### Setting the density of states near the Fermi level of YAg (CsCl type) by share of Y replaced by Sc

For YAg (CsCl type), the share of Y replaced by Sc is sought that brings the density of states near the Fermi level to 0.92 states/eV per atom, within 0.01 states/eV per atom, using PBEsol calculations in VASP 6.6.1. The accessible settings are limited to 0, 25, 50, 75 and 100 %.

At 100 %, the first run yields 1.04 states/eV per atom.
An extreme setting was tried first and returned a value above the target. The search continues on the one side left, with 50 %, which gives 0.93 states/eV per atom.
This is within the tolerance, so the search ends.